## Finding the biaxial strain in the (001) plane that gives Sb4Te3S3 (C2/m) the wanted strain normal to the plane

We're searching for the biaxial strain in the (001) plane that gives Sb4Te3S3 (C2/m) a strain normal to the plane of 1.34 %, plus or minus 0.10 %, by running r2SCAN+D3(BJ) in VASP 6.6.1 at several settings. The set of possible runs is limited to -2, -1, +1 and +2 %.

Our first setting is −1 %, and it gives 0.65 %. The current value is too low. It is known that a crystal that is stretched in a plane usually gets thinner across it. Following that, the next setting is −2 %, with a result of 1.35 %. Since this is within the tolerance of the target value, there is no need for another run. For exactly 1.34 %, interpolation between the runs gives a setting of about −1.99 %.